**Search among crystals of space group P4mm by band gap**

Among 9 crystals of space group P4mm, the aim is a band gap of 2.605 eV within 0.040 eV. Candidates are calculated one after another with TASK in GPAW 26.7.0. With PBEsol, the crystal structures had been relaxed prior to the calculations reported here. The following table lists the known mean atomic mass of every candidate.

| candidate | mean atomic mass (u) |
|---|---|
| HfTiPb2O6 | 73.7 |
| PbTiO3 | 60.6 |
| BaTiO3 | 46.6 |
| SrTiO3 | 36.7 |
| TiSnPb2O6 | 67.7 |
| ZrHfPb2O6 | 78.0 |
| ZrSnO3 | 51.6 |
| TiSnO3 | 42.9 |
| ZrTiPb2O6 | 64.9 |

Guiding the choice is a trend seen in earlier results for crystals of space group P4mm: a higher mean atomic mass mostly goes with a larger band gap. The search begins with ZrTiPb2O6, which gives 3.339 eV. With the value above the target, BaTiO3 is tried next for its lower mean atomic mass of 46.6 u. The result is 2.612 eV. That is close enough to 2.605 eV, so the search stops after two runs.